I am looking for a crystal among 13 crystals that contain niobium whose band gap is 1.4 eV, within 0.2 eV. Each candidate is calculated in turn with HSE06 in VASP.

Below, the candidates are listed with their mean nearest-neighbour distance, taken from earlier calculations.

```
candidate	mean nearest-neighbour distance (Å)
NbSi2 (I4/mmm)	2.669
NbTlF8 (Amm2)	1.986
NbAu3Te3Se (R3m)	2.610
Nb6AlPb (Pm-3)	2.600
Ba2TiNbO6 (Fm-3m)	2.179
Nb6AlGa (Pm-3)	2.615
Li3NbO4 (I-42m)	1.896
BaScNbSnO6 (R3m)	2.105
NbRuBi (half-Heusler)	2.698
KNaNb2O6 (Pmma)	2.134
NbCu3S4 (I-42m)	2.304
NbCu3Se4 (I-42m)	2.427
Nb2O5 (C2/m)	1.843
```

Earlier results for crystals that contain niobium show that those with a larger mean nearest-neighbour distance mostly have a smaller band gap. This guides the choice of the next candidate. Starting with Li3NbO4, the band gap is 7.1 eV. Since the value is too high, a larger mean nearest-neighbour distance is needed. NbRuBi has 2.698 Å and gives 1.1 eV. A linear estimate from the last two results gives a mean nearest-neighbour distance of about 2.658 Å. The closest remaining candidate is NbSi2 (2.669 Å). Its result is 0.0 eV. NbSi2 does not follow the rule of thumb: its result moved away from the target. So mean nearest-neighbour distance is not the whole story. The search goes on. Since the value is too low, a smaller mean nearest-neighbour distance is needed. NbCu3Se4 has 2.427 Å and gives 1.0 eV. The last two results, on a straight line, call for a mean nearest-neighbour distance near 2.330 Å. NbCu3S4 comes closest with 2.304 Å and gives 1.3 eV. The search is complete after five runs, since this crystal is the one that was looked for.